**Matching a wanted volume per atom among crystals that contain boron**

Which of 11 crystals that contain boron has a volume per atom of 17.300 Å³, within 0.600 Å³? I calculated the volume per atom with r2SCAN in VASP, one candidate at a time.

Here is the mean atomic mass of each candidate, known in advance:

| candidate | mean atomic mass (u) |
|---|---|
| LaPt3B (P6/mmm) | 146.99 |
| VCrB2 (C2/m) | 31.14 |
| B2Te5 (I4/m) | 94.23 |
| Sc4AlGa2BN8 (P1) | 29.32 |
| YPt3B (Pm-3m) | 136.99 |
| B3AsN2 (I-4m2) | 22.56 |
| InB2Sb3 (P3m1) | 83.62 |
| AlGaB4N6 (Pm) | 18.67 |
| AlB5P2N4 (Cm) | 16.58 |
| GaInB2As4 (P4/mmm) | 63.23 |
| NaZnBO3 (C2/c) | 24.53 |

To pick the next candidate, I leaned on a pattern seen in earlier results for crystals that contain boron: where the mean atomic mass is higher, the volume per atom is mostly larger as well.

The first candidate is Sc4AlGa2BN8, and its volume per atom comes out as 10.959 Å³.

The value is too low, so the next candidate has a higher mean atomic mass: GaInB2As4, at 63.23 u, giving 17.437 Å³.

This is the crystal I was looking for, and the search ends after two runs.